## Tuning the uniaxial stress of ScInB2O6 (R-3) by strain along [1-100] under uniaxial stress

The question is: what strain along [1-100] under uniaxial stress brings the uniaxial stress of ScInB2O6 (R-3) to 2.87 GPa, to within 0.60 GPa? The calculations use PET-MAD-S 1.6 in UPET 0.3.1. Runs can be done at -2.4, -1.2, +1.2 and +2.4 %, and at no other setting.

We start at -1.2 %. The result is -2.84 GPa. At this point the result is too low. It is known that more stretching needs more tensile stress. Applying this, the next setting is +2.4 %, and the run gives 5.46 GPa. A linear estimate from the last two runs puts the target near +1.3 %. We use the closest available setting, +1.2 %. It gives 2.74 GPa. This result is within the tolerance, and the search ends after three runs.

The following table summarizes every run above, listed in the sequence in which it was done.

| strain (%) | uniaxial stress (GPa) |
|---|---|
| -1.2 | -2.84 |
| 2.4 | 5.46 |
| 1.2 | 2.74 |